We look for the biaxial strain in the (10-10) plane at which the density of Si3Ge2Sn (P3m1) reaches 4.02 g/cm³ within 0.01 g/cm³, and answer this with PBE calculations in SIESTA. Calculations are possible at -2.4, -1.2, 0, +1.2 and +2.4 % and at no intermediate or further settings.

Our first run uses 0 % and returns 3.96 g/cm³. The current result is too low. It is known that stretching a crystal usually lowers its density. The search accordingly steps to −1.2 %, where the value becomes 4.03 g/cm³. The value falls within the tolerance, and the search concludes here.